**Selecting one of the crystals of space group Cm by its density**

Aim: to find which of 11 crystals of space group Cm has a density of 5.16 g/cm³, within 0.20 g/cm³. The density is calculated with GFN1-xTB in tblite, one candidate at a time.

The mean atomic mass of each candidate is already known and is listed below.

| candidate | mean atomic mass (u) |
|---|---|
| WSeS | 98.29 |
| W2Mo2Se3S5 | 79.73 |
| Ge2Sn3 | 100.28 |
| Ga4AsP3 | 55.84 |
| Si3Ge2Sn | 58.04 |
| Al6GaSbAs6 | 57.35 |
| Ge9Sn | 77.24 |
| Al3Ga3SbAs5 | 65.54 |
| W4SeS7 | 86.56 |
| ScGa5N6 | 39.80 |
| Al6SbAs4P | 51.19 |

For crystals of space group Cm, previous results show that the density is mostly higher where the mean atomic mass is higher. The next candidate is chosen with this in mind. The search starts with Si3Ge2Sn, which gives 4.00 g/cm³. The result falls short of the target. The next candidate therefore has a higher mean atomic mass: Al3Ga3SbAs5 (65.54 u), which gives 4.62 g/cm³. Estimate (straight line through the last two results): mean atomic mass about 72.07 u. Nearest remaining: Ge9Sn (77.24 u). Result: 5.13 g/cm³. The crystal sought has thus been found, and the search is complete.